ZnF2 (rutile): setting the energy above the undeformed crystal by isotropic strain

The question is which isotropic strain brings the energy above the undeformed crystal of ZnF2 (rutile) to 19 meV/atom, within 1 meV/atom. Calculations with PBEsol in the unnamed plane-wave code answer it. The available settings are +0.6, +1.8, +2.4 and +3 %. No others can be run.

Starting at +3 % yields 29 meV/atom. So far the result is too high. Since the energy rises as the crystal is deformed further, the next setting is +1.8 %. It gave 11 meV/atom.

The target is bracketed by +1.8 % and +3 %. The setting +2.4 % sits between them and gives 19 meV/atom. The result lies within the tolerance. No further runs are needed.